Which of 12 crystals that contain lanthanum has a density of 8.6 g/cm³, within 0.2 g/cm³? Runs with r2SCAN in VASP test one candidate at a time.

The candidates, with their known mean atomic mass:

| candidate | structure | mean atomic mass (u) |
|---|---|---|
| LaPtSn | half-Heusler | 150.9 |
| La3AlO6 | Amm2 | 54.0 |
| LaPt2B2C | I4/mmm | 93.8 |
| LaSc5Al2O12 | Cm | 30.5 |
| LaSc3Se6 | Imm2 | 74.8 |
| Ca2LaGeP | P4mm | 64.5 |
| LaNbPb2O6 | Pmm2 | 74.2 |
| LaBiTe2F2 | P3m1 | 106.8 |
| LaLuCO | R3m | 85.5 |
| KLaZr2O6 | Pmm2 | 45.6 |
| LaZn3SiPb | P6_3/mmc | 95.1 |
| CaLaAlO4 | I4mm | 38.6 |

Earlier data on crystals that contain lanthanum: mean atomic mass and density mostly rise together. So a higher mean atomic mass points to a higher density. This guides the selection.

Run 1 is for LaSc5Al2O12. It gives 4.3 g/cm³. The last result is too low, so the search moves to a higher mean atomic mass. LaPt2B2C (93.8 u) gives 11.5 g/cm³. A straight line through the last two results puts the target at a mean atomic mass of about 68.3 u. Of the candidates left, Ca2LaGeP comes nearest with 64.5 u, and it gives 3.2 g/cm³. A straight line through the last two results puts the target at a mean atomic mass of about 83.6 u. Closest among those left is LaLuCO (85.5 u), which gives 8.6 g/cm³. It meets the target of 8.6 g/cm³ within the tolerance. The search stops after four runs.